The biaxial strain in the (100) plane required for the in-plane stress of TaNb5N6 (Pmm2) to reach -4.21 GPa, within a tolerance of 0.70 GPa, is located by a series of PET-OMat-S runs in UPET. The search was confined to the discrete settings -1, -0.5, +0.5 and +1 %.

At +1 %, a value of 6.96 GPa is obtained. Because more stretching needs more tensile stress and the current value was too high, -0.5 % was chosen for the next run, giving -3.75 GPa. The tolerance is therefore satisfied, and the search was completed after two runs.